# Pressure required for a chosen minimum direct gap in Mg2ZnSnO4 (I4mm)

We looked for the pressure that brings the minimum direct gap of Mg2ZnSnO4 (I4mm) to 2.388 eV (tolerance 0.005 eV), calculating with PBE in FLEUR MaX-R8.1. Before the calculations, the structures were relaxed using PBEsol. Calculations can only be run at the following settings: 0, 2, 4 and 6 GPa.

Starting at 0 GPa, we obtain 2.356 eV.

The opening run used the end setting and fell short. Only one side of the range is left to try, so the next run uses 2 GPa, giving 2.388 eV.

That meets the tolerance, and the search finishes after two runs.